Search among crystals of space group Pnma that contain oxygen for a prescribed minimum direct gap

Which of 11 crystals of space group Pnma that contain oxygen has a minimum direct gap of 1.611 eV within 0.100 eV? To answer this, the minimum direct gap was calculated candidate by candidate using PBEsol in CP2K. Prior to these calculations, the crystal structures were relaxed with r2SCAN.

The mean atomic mass of each candidate, known beforehand, is listed below.

```json
[
  {"candidate": "GaSnBO4", "mean atomic mass (u)": 37.61},
  {"candidate": "SrZrO3", "mean atomic mass (u)": 45.37},
  {"candidate": "Ca2SiO4", "mean atomic mass (u)": 24.61},
  {"candidate": "In2O3", "mean atomic mass (u)": 55.53},
  {"candidate": "Cs2O", "mean atomic mass (u)": 93.94},
  {"candidate": "LaLuO3", "mean atomic mass (u)": 72.38},
  {"candidate": "GaPbBO4", "mean atomic mass (u)": 50.25},
  {"candidate": "BaGaBO4", "mean atomic mass (u)": 40.27},
  {"candidate": "Al2SiO5", "mean atomic mass (u)": 20.26},
  {"candidate": "LaInO3", "mean atomic mass (u)": 60.35},
  {"candidate": "SrGaBO4", "mean atomic mass (u)": 33.16}
]
```

Within crystals of space group Pnma that contain oxygen, earlier results link a higher mean atomic mass to a smaller minimum direct gap in most cases. The candidates were chosen on this basis. First, BaGaBO4 was calculated. The result is 3.611 eV. This is above the target, so a crystal with a higher mean atomic mass was chosen next: LaLuO3, whose mean atomic mass is 72.38 u. It gives 4.447 eV. The result for LaLuO3 moved away from the target, contrary to the rule of thumb, so the mean atomic mass alone does not determine the outcome. The search was continued. To lower the result, a candidate with a higher mean atomic mass was selected: Cs2O, with 93.94 u. It gives 1.569 eV. The result matches the target of 1.611 eV within the tolerance, so this is the crystal sought.